Which of 12 crystals of the CdI2 type has a minimum optical phonon frequency of 69 cm⁻¹, within 6 cm⁻¹? The minimum optical phonon frequency is calculated for one candidate at a time with r2SCAN+rVV10 in VASP 6.6.1.

Previous calculations have determined the mean nearest-neighbour distance of each candidate. These values are collected in the table below.

```
candidate  mean nearest-neighbour distance (Å)
ZrS2                                     2.566
MnI2                                     2.905
CdI2                                     3.000
PdTe2                                    2.715
SiTe2                                    2.716
VS2                                      2.340
PbI2                                     3.240
HfSe2                                    2.666
TiS2                                     2.420
SnS2                                     2.570
TaSe2                                    2.596
NiTe2                                    2.577
```

Earlier results for crystals of the CdI2 type show that those with a larger mean nearest-neighbour distance mostly have a lower minimum optical phonon frequency. The next candidate is chosen with this in mind.

The search begins with SnS2, which gives 211 cm⁻¹. Because the value is too high, the search turns to PbI2, which has a larger mean nearest-neighbour distance (3.240 Å). The calculation gives 59 cm⁻¹. Because the value is too low, the search turns to CdI2, which has a smaller mean nearest-neighbour distance (3.000 Å). The calculation gives 58 cm⁻¹. The value for CdI2 went in the wrong direction, despite what the mean nearest-neighbour distance suggested. The mean nearest-neighbour distance alone does not fix the result, so the search carries on. To bring the value up, the next candidate should have a smaller mean nearest-neighbour distance. The choice is SiTe2, at 2.716 Å, which gives 82 cm⁻¹. From the last two points, a straight line predicts a mean nearest-neighbour distance of roughly 2.870 Å. The nearest remaining crystal is MnI2, with 2.905 Å. It yields 65 cm⁻¹. This crystal is the one that was looked for, so the search ends here.